I want the strain along [001] under uniaxial stress that brings the density of TaNbCo6 (P4/mmm) to 10.81 g/cm³, within 0.01 g/cm³, and I find it through PBE calculations in VASP 6.6.1. The workflow only runs at a fixed set of settings, so I can choose among 0, +0.8, +1.6 and +2.4 % and no other values.

Starting at +2.4 %, I get 10.78 g/cm³. At this point the result was too low. It is known that stretching a crystal usually lowers its density, so the next run used +1.6 % and gave 10.81 g/cm³. With that, the target is met and no further runs are needed.